For MgZnSn2O6 (R3), the volume per atom depends on the pressure. The search seeks a volume per atom of 11.2 Å³, within 0.1 Å³. The calculations use SevenNet with SevenNet-0. Calculations are available only at 0, 2, 4, 6 and 8 GPa.

A first calculation at 0 GPa yields 11.8 Å³. The result so far was too high. Since pressure lowers the volume per atom, the next run used 2 GPa. It gave 11.7 Å³. The value moved toward the target but did not reach it. So 6 GPa is tried next. It gives 11.4 Å³. A linear estimate from the last two runs puts the target near 8.7 GPa. The closest setting is 8 GPa, which gives 11.2 Å³. This is close enough to the target. The search took four runs in all.